To find a crystal among 12 crystals that contain aluminium with a transverse speed of sound of 3.38 km/s, within 0.09 km/s, the candidates were calculated one by one with MACE-MPA-0, using MACE 0.3.16.

The mean nearest-neighbour distance of each candidate was already known from earlier calculations and is listed below.

```
candidate          mean nearest-neighbour distance (Å)
SrZrAl4Pd4 (P4mm)                                 2.62
Al3InSb4 (Pmm2)                                   2.70
Al5Cu (C2/m)                                      2.77
Al2In6Sb5As3 (C2)                                 2.65
NbAlCO (P3m1)                                     1.97
GdAlHg (P6_3/mmc)                                 2.89
Al4CoPtRu2 (Cmmm)                                 2.56
Al2CoRu (I4mm)                                    2.52
LiAlPb2O6 (P-31m)                                 2.04
AlFeO3 (R3c)                                      1.92
VAlN2 (P-4m2)                                     1.91
AlGaCu2O4 (C2/m)                                  1.90
```

Among crystals that contain aluminium, earlier results had shown that a larger mean nearest-neighbour distance was mostly accompanied by a lower transverse speed of sound. I used this to choose the next candidate.

1. The first candidate was Al2In6Sb5As3, whose transverse speed of sound came out as 1.94 km/s.
2. The value fell short of the target, and NbAlCO, whose mean nearest-neighbour distance of 1.97 Å was smaller, was calculated next. It gave 2.43 km/s.
3. Since the result was too low, the next candidate was chosen with a smaller mean nearest-neighbour distance. This was AlGaCu2O4 (1.90 Å), which gave 3.39 km/s.

With this result the crystal being looked for had been found, after three runs.